Which of the 10 crystals of three elements has a longitudinal speed of sound of 5.64 km/s? A result within 0.10 km/s is accepted, and the longitudinal speed of sound is obtained for each candidate separately from PBEsol calculations in VASP. The volume per atom of each candidate is known from earlier calculations and is listed in the table below.

| candidate | structure | volume per atom (Å³) |
|---|---|---|
| K2HF | P4/mmm | 19.9 |
| Sr2SeO | P4/mmm | 24.3 |
| SrAg2S2 | P-3m1 | 21.3 |
| NaLi3I4 | Pm-3m | 27.7 |
| Pb3Te2Se | P-3m1 | 31.7 |
| Zr2TaB6 | R-3m | 9.7 |
| Be5HgTe6 | Cm | 23.9 |
| CsK3Cl4 | Pm-3m | 33.9 |
| La2SeS | P4/mmm | 25.9 |
| TiAl2Ir | I-4m2 | 14.5 |

Among crystals of three elements, a larger volume per atom has mostly been found to go with a lower longitudinal speed of sound. The choice of candidates is guided accordingly.

The first candidate chosen is La2SeS. Its longitudinal speed of sound is calculated as 4.67 km/s. A value below the target calls for a crystal with a smaller volume per atom. The choice falls on SrAg2S2 (21.3 Å³), which yields 4.20 km/s. For SrAg2S2, the value departs from the target instead of approaching it, which shows that the volume per atom is not the only factor. The search goes on. Since the result falls short of the target, the next candidate should have a smaller volume per atom. TiAl2Ir is chosen (14.5 Å³), and 5.68 km/s is obtained. This result is within the tolerance of the target, so the search among the crystals is complete.